# Biaxial strain in the (111) plane and the volume per atom of Mn2FeCo (F-43m)

We search for the biaxial strain in the (111) plane that brings the volume per atom of Mn2FeCo (F-43m) to 11.271 Å³ within 0.030 Å³, using PBE in the unnamed code. The available runs cover -2, -1, 0, +1 and +2 % and no settings in between.

At 0 %, the first run yields 11.411 Å³.
The current result is too high, and stretching a crystal usually gives it more volume. The search therefore tries −1 % next and obtains 11.253 Å³.
This is close enough to 11.271 Å³ to meet the tolerance, so no further runs follow.